The question for SiGeSn2O8 (Cmmm) is at which biaxial strain in the (001) plane its density reaches 5.66 g/cm³, within 0.02 g/cm³. We answer it with PBE calculations in ABINIT 10.8.3. Runs exist for 0, +1.5, +3 and +4.5 % and for no other settings, so the question has to be answered on this grid.

At 0 %, the starting point, the result is 6.04 g/cm³. As stretching a crystal usually lowers its density, and the present value is too high, the search moves towards +3 %. With this setting we obtain 5.80 g/cm³. Drawing a straight line through the last two results, we expect the target near +4.7 %. We run the closest available setting, +4.5 %, and obtain 5.67 g/cm³. This result is close enough to the target of 5.66 g/cm³, and the search stops after three runs.